Using PET-MAD-S 1.6 in UPET, we calculate the elastic constant C44 of 13 crystals that contain carbon one at a time until one comes to 144 GPa, within 7 GPa.

The following table summarises what earlier calculations tell us about the formation energy of each candidate.

| candidate | structure | formation energy (eV/atom) |
|---|---|---|
| HfTa5C6 | P-3m1 | -0.806 |
| TaNb3C4 | Pm-3m | -0.704 |
| In2CS | P3m1 | 0.087 |
| Hf6CN5 | P-3m1 | -1.803 |
| SiC | P6_3mc | -0.341 |
| TiWMoC2 | R3m | -0.319 |
| GeSn3C2 | P3m1 | 0.696 |
| Zr2Hf2PC3 | R-3m | -1.190 |
| TiSi2C3 | P6_3mc | -0.260 |
| Ti2V2WC5 | R3m | -0.641 |
| In2CS | R3m | 0.087 |
| Si4GeSn3C8 | R3m | 0.291 |
| NbVPC | P-6m2 | -0.835 |

For crystals that contain carbon, earlier results suggest that the elastic constant C44 is mostly lower where the formation energy is higher. We let this guide the search.

Si4GeSn3C8 goes first, with an elastic constant C44 of 115 GPa. Too low, so we move to a lower formation energy and try In2CS (P3m1) (0.087 eV/atom). Its result is 17 GPa. For In2CS (P3m1) the result moved the wrong way, against the rule of thumb, which shows that the formation energy does not settle everything. The search continues. To bring the result up, we choose Zr2Hf2PC3, whose formation energy is lower at -1.190 eV/atom. The calculation gives 154 GPa. A linear estimate from the last two results places the target near a formation energy of -1.097 eV/atom. The closest remaining candidate is NbVPC, at -0.835 eV/atom, which gives 189 GPa. The result for NbVPC moved away from the target, against the rule of thumb, so the formation energy is not all that counts. We carry on with the search. To bring the result down, we choose SiC, whose formation energy is higher at -0.341 eV/atom. The calculation gives 148 GPa. With this result inside the tolerance, the search has found its crystal after five runs.